Finding the biaxial strain in the (0001) plane that gives Si7GeSn2 (R3m) a wanted mean nearest-neighbour distance

Using r2SCAN in VASP, the mean nearest-neighbour distance of Si7GeSn2 (R3m) is calculated at several values of the biaxial strain in the (0001) plane until it comes to 2.3996 Å, within 0.0020 Å. The calculations are limited to -3, -1.5, 0, +1.5 and +3 %, and no other settings are possible.

Run 1 is at +1.5 %. It gives 2.4106 Å. So far the result is too high. From physics we know that stretching a crystal usually moves its atoms apart. Following that, the next run is at -1.5 %, which gives 2.3892 Å. A linear estimate through the two latest runs points to about 0.0 %. Taking the nearest setting, 0 %, we obtain 2.3996 Å. This is within the tolerance, so the search stops here.